**Screening crystals of space group I4/mmm for a set maximum zone-centre phonon frequency without LO shift**

Among 14 crystals of space group I4/mmm, we are looking for one whose maximum zone-centre phonon frequency without LO shift is 1686 cm⁻¹, to within 10 cm⁻¹. Each candidate is calculated in turn with r2SCAN in GPAW.

Earlier calculations provide the volume per atom of every candidate, as listed here.

```
candidate	volume per atom (Å³)
Al2Ru	13.8
ZnCu2	12.2
YRh2Si2	16.4
TiAl3	15.7
NbH	10.0
WSi2	13.5
ZrCo2Si2	13.4
TaAl3	15.7
MoSi2	13.4
NaGa4	19.8
NbAl3	15.8
NbSi2	14.7
HfAu2	18.5
WGe2	15.1
```

When choosing among crystals of space group I4/mmm, it helps that a larger volume per atom has mostly gone with a lower maximum zone-centre phonon frequency without LO shift in earlier results for such crystals. We let this guide the search.

1. We begin with WSi2, which gives 454 cm⁻¹.
2. We are too low, which points to a crystal with a smaller volume per atom. With 10.0 Å³, NbH fits, and it gives 1693 cm⁻¹.

This crystal matches the target of 1686 cm⁻¹, so the search ends after two runs.